Picking out one of the crystals of space group I-4 by its effective hole mass

Here 12 crystals of space group I-4 are screened for an effective hole mass of 2.22 mₑ, with a tolerance of 0.06 mₑ, by calculating one candidate after the other with PBEsol in ABINIT 10.8.3.

Here are the values of band gap for the candidates, all from earlier calculations:

| candidate | band gap (eV) |
|---|---|
| Zn5Te4Se | 1.2 |
| LiSiBSe4 | 2.6 |
| Li8PH2N | 1.5 |
| Ga4InN5 | 1.2 |
| AlGaCdS4 | 2.4 |
| CaMo2PbO8 | 2.7 |
| SrW2PbO8 | 3.5 |
| SiSnS4 | 2.1 |
| Mg2HfSiAs4 | 0.9 |
| GaInTe5 | 0.8 |
| HfSi4C5 | 1.7 |
| InPS4 | 2.2 |

Since earlier results for crystals of space group I-4 show that a larger band gap mostly comes with a larger effective hole mass, that relation is used to decide which candidate to try.

The first candidate is HfSi4C5, and its effective hole mass comes out at 1.25 mₑ. As the result lies below the target, the search continues with CaMo2PbO8, where the band gap is larger at 2.7 eV, and obtains 1.91 mₑ. A linear estimate from the last two results points to a band gap of roughly 3.2 eV. The nearest remaining crystal is SrW2PbO8 (3.5 eV), and its result is 2.24 mₑ. This is the crystal we were looking for, so the search stops here.